The task is to find, among 12 crystals that contain aluminium, one whose elastic constant C11 is 313.42 GPa to within 9.00 GPa. Each candidate is calculated in turn with PBEsol in the unnamed code.

Before the search, we gather the formation energy of each candidate from earlier calculations into a table.

\begin{tabular}{lrr}
\hline
candidate & structure & formation energy (eV/atom) \\
\hline
Al3Cu2Rh & P4/mmm & -0.501 \\
Al3Ni2Rh & P4/mmm & -0.800 \\
AlCoCuRu & P4mm & -0.074 \\
TiAl4Cu & I4/mmm & -0.009 \\
Al4CuW & I4/mmm & -0.108 \\
AlP & NiAs type & -0.411 \\
Al4CoNiRu2 & I4/mmm & -0.649 \\
AlInSbAs & P3m1 & -0.172 \\
AlCuPt2 & I4/mmm & -0.715 \\
AlIn6Sb7 & R3 & -0.077 \\
Al4AsP3 & R3m & -0.538 \\
AlInPt6 & P4/mmm & -0.540 \\
\hline
\end{tabular}

Since earlier results for crystals that contain aluminium show the elastic constant C11 mostly falling as the formation energy rises, we choose candidates with this in mind.

1. The first candidate is Al4CoNiRu2, and its elastic constant C11 comes out as 364.34 GPa.
2. This is too high, so we turn to a crystal with a higher formation energy: Al3Cu2Rh, with -0.501 eV/atom. It gives 157.14 GPa.
3. From a straight line through the last two results we estimate a formation energy of -0.613 eV/atom. The nearest candidate left is AlInPt6, with -0.540 eV/atom, giving 314.32 GPa.

We have found the crystal we were looking for, which ends the search.